We asked at which biaxial strain in the (10-10) plane the minimum direct gap of Al2O3 (R-3c) reaches 6.027 eV, to within 0.020 eV, and answered this with PBEsol calculations in VASP. Only the settings 0, +0.5, +1 and +1.5 % are accessible in these calculations.

The first run, at +1 %, gives 5.834 eV. This is too low, and a single run does not show in which direction to move, so a second run was made at +1.5 %. It gives 5.710 eV. A straight line through the last two runs reaches the target at about +0.22 %. The nearest available setting is 0 %, which gives 6.035 eV. The result falls within the tolerance, which completes the search after three runs.